For Ta4WC5 (Immm) we are looking for the share of Ta replaced by Hf that gives a lattice parameter a of 3.214 Å, with a tolerance of 0.004 Å. The calculations use PBEsol in GPAW 26.7.0. Keep in mind that runs are possible only at 0, 25, 50, 75 and 100 %, and at no other setting.

A first run at 50 % gives 3.166 Å. That is too low, and from one run we can't tell which way to go. So we try 25 % as well, which gives 3.144 Å. Wrong direction. We turn around and try 100 %, which gives 3.215 Å. This result is close enough to the target of 3.214 Å, which ends the search.